Identifying a candidate with the required density among crystals that contain silicon

This section searches 12 crystals that contain silicon for one with a density of 8.24 g/cm³ within 0.20 g/cm³. Each candidate's density is calculated in turn with SevenNet-l3i5, using SevenNet 0.13.0. The mean atomic mass is already known for every candidate and is listed below.

| candidate | structure | mean atomic mass (u) |
|---|---|---|
| LiSiBSe4 | I-4 | 51.67 |
| Co3Pd3Si2 | Pmmm | 69.03 |
| Mg4ZrSiO8 | C2/m | 24.61 |
| HfSiO4 | Cmmm | 45.10 |
| MgSiP2 | Pna2_1 | 28.58 |
| SrSiO3 | cubic perovskite | 32.74 |
| VMo2Si6 | Fmmm | 45.71 |
| W2MoSi5Ge | Cm | 75.19 |
| CoIrSi2Ge2 | R-3m | 75.43 |
| Co2Ni2RuSi10 | R3m | 41.14 |
| ZrHfRe2Si2 | P-62m | 116.38 |
| Zr10AlSi6Sn | P-31m | 68.14 |

In earlier work on crystals that contain silicon, those with a higher mean atomic mass were mostly found to have a higher density. Candidates are picked with this in mind.

1. The first candidate is Zr10AlSi6Sn, whose density comes out at 5.97 g/cm³.
2. Since the result is below the target, CoIrSi2Ge2 is chosen next for its higher mean atomic mass of 75.43 u. Its result is 8.30 g/cm³.

That matches the target of 8.24 g/cm³ to within tolerance, so this crystal is the one sought, found after two runs.